Which biaxial strain in the (001) plane brings the minimum direct gap of LaCN2Cl (P2_1/m) to 3.17 eV within 0.02 eV? optB88-vdW runs in SIESTA 5.4.2 decide it. Structures were relaxed beforehand with PBEsol. Runs are possible only at 0, +1.5, +3 and +4.5 %.

Run 1, at +3 %, gives 3.29 eV. The value is above target. One run does not show which way to go, so +4.5 % is tried next, giving 3.17 eV. That meets the target of 3.17 eV within tolerance after two runs. Search complete.